Which of 13 crystals of three elements has a band gap of 1.217 eV, within 0.100 eV? Candidates are calculated one at a time with MS2 in VASP 6.6.1. Structures were relaxed beforehand with PBE. Below, each candidate with its mean atomic mass, which is known beforehand.

```
candidate  structure  mean atomic mass (u)
ZnIr3N         Pm-3m                 131.2
Sc2InN3         Immm                  41.1
Al7BN8          P3m1                  19.5
Ca3Al2N4        C2/c                  25.6
LiAsO2          R-3m                  28.5
TiSnO4          Cmmm                  38.4
Y2TeO2        I4/mmm                  67.5
AlInP2           R3m                  50.9
Cd2TeSe         P3m1                 107.8
ZrHfN2         P-3m1                  74.4
MgGeN2         P-6m2                  31.2
Zn4Se3S        P-43m                  66.3
Ga2AsP        P2_1/m                  61.3
```

Previous data on crystals of three elements link a higher mean atomic mass to a smaller band gap in most cases, and that steers which candidate comes next. A first calculation on Ca3Al2N4 returns 2.845 eV. Too high. Next is Y2TeO2, which has a higher mean atomic mass (67.5 u), giving 1.193 eV. This is the crystal we were looking for, so the search stops here.